We search for the strain along [0001] under uniaxial stress that brings the uniaxial stress of PbTiO3 (R3m) to −3.95 GPa. The tolerance is 0.40 GPa. All runs use PBEsol in VASP. The settings available for runs are -2, -1, +1 and +2 %, and no others.

We start at +2 %. The result is 3.39 GPa. The value so far is too high. We know that more stretching needs more tensile stress. This points to +1 % as the next setting. It gives 1.75 GPa. By a linear estimate, the target lies at about −2.5 %. The next run is at −2 %, the nearest available setting. It yields −3.84 GPa. The result lies within the tolerance. No further runs are needed.